Calculations with PET-MAD-S 1.6+D3(BJ) in UPET are used to find the biaxial strain in the (0001) plane at which the strain normal to the plane of Si3Ge3N8 (R3) equals 0.747 % to within 0.070 %. Only the settings -1.5, -0.75, +0.75 and +1.5 % were available for the runs.

The first run, at +0.75 %, gives -0.340 %.

It is known that a crystal that is stretched in a plane usually gets thinner across it. With the present value too low, the next run therefore uses -0.75 %, which yields 0.359 %.

Drawing a straight line through the last two results puts the target at about -1.58 %, so the next run is at -1.5 %, the nearest setting available. It gives 0.736 %.

The tolerance is satisfied at this point, which concludes the search.

In the table below, the runs described above appear in the order in which they were carried out.

```
strain (%)  normal strain (%)
0.75                   -0.340
-0.75                   0.359
-1.5                    0.736
```